Here we have 11 crystals that contain oxygen, and we want the one whose minimum direct gap is 1.65 eV, within 0.20 eV. We'll compute minimum direct gap candidate by candidate with r2SCAN in GPAW. The geometries come from an earlier relaxation with r2SCAN+D3(BJ). We start from the mean atomic mass of each candidate, which is already known:

<table>
<tr><th>candidate</th><th>mean atomic mass (u)</th></tr>
<tr><td>MgGeO3 (P4mm)</td><td>29.0</td></tr>
<tr><td>NbAgSe2O7 (Cmcm)</td><td>42.8</td></tr>
<tr><td>MgHfO3 (P4mm)</td><td>50.2</td></tr>
<tr><td>ZnSn7O8 (Pmm2)</td><td>64.0</td></tr>
<tr><td>LiNbSe2O7 (Cmcm)</td><td>33.6</td></tr>
<tr><td>H2SO3 (P1)</td><td>13.7</td></tr>
<tr><td>Si2H2O3 (R-3)</td><td>15.2</td></tr>
<tr><td>CrO3 (Ama2)</td><td>25.0</td></tr>
<tr><td>Bi2IClO2 (Pmn2_1)</td><td>102.1</td></tr>
<tr><td>MgTiO3 (P4mm)</td><td>24.0</td></tr>
<tr><td>SeO2 (Aea2)</td><td>37.0</td></tr>
</table>

Here's a helpful pattern: among crystals that contain oxygen, the mean atomic mass and the minimum direct gap tend to move in opposite directions. A higher mean atomic mass mostly means a smaller minimum direct gap. We begin with SeO2 and get a minimum direct gap of 2.28 eV. Too high. Next is NbAgSe2O7, whose mean atomic mass is higher at 42.8 u, and it gives 1.75 eV. That's within the tolerance of the target, so we have found our crystal.